The volume per atom of Zr3O (R-3c) as a function of biaxial strain in the (11-20) plane: work so far

We want to find the biaxial strain in the (11-20) plane at which the volume per atom of Zr3O (R-3c) comes to 17.887 Å³, to within 0.020 Å³, using PBEsol calculations in the unnamed plane-wave code. Only the settings 0, +1, +2 and +3 % are available for runs.

At +2 %, the starting point, the result is 17.759 Å³. Our current value was too low. Physics helps here: stretching a crystal usually gives it more volume. That fixes the side of the next setting, +3 %, and the run there gave 17.881 Å³. The value is within the tolerance, and we stopped the search at this point, after two runs in total.